Screening crystals of space group P4/mmm by linear thermal expansion coefficient at 300 K

Among 10 crystals of space group P4/mmm, which has a linear thermal expansion coefficient at 300 K of 8.51 ×10⁻⁶/K? We accept a deviation of 2.00 ×10⁻⁶/K. The linear thermal expansion coefficient at 300 K comes from PBEsol calculations in Quantum ESPRESSO 7.5, one candidate at a time.

The bulk modulus of every candidate is known from earlier calculations. The table lists them.

| candidate | bulk modulus (GPa) |
|---|---|
| HfNbC2 | 287.3 |
| NiCu2Hg | 160.7 |
| Na2IBr | 18.7 |
| ZrHfB2 | 176.2 |
| Ti2BeRu | 179.3 |
| Al2NiRu | 193.6 |
| TaNbW2 | 259.8 |
| Cs2HF | 16.8 |
| Al3Cu2Ir | 161.8 |
| CaPb | 38.2 |

Earlier results on crystals of space group P4/mmm show bulk modulus and linear thermal expansion coefficient at 300 K moving in opposite directions in most cases. So a higher bulk modulus points to a smaller linear thermal expansion coefficient at 300 K.

First comes CaPb, with a result of 23.85 ×10⁻⁶/K.

That is too high. So we take a crystal with a higher bulk modulus: NiCu2Hg, at 160.7 GPa. It gives 15.02 ×10⁻⁶/K.

The last two results, joined by a straight line, point to a bulk modulus of about 251.0 GPa. Nearest among the remaining crystals is TaNbW2, with 259.8 GPa. Its result is 5.32 ×10⁻⁶/K.

Since the value is too low, the next candidate has a lower bulk modulus. That is Ti2BeRu, with 179.3 GPa. Its result is 7.36 ×10⁻⁶/K.

So this crystal is the one. The search took four runs.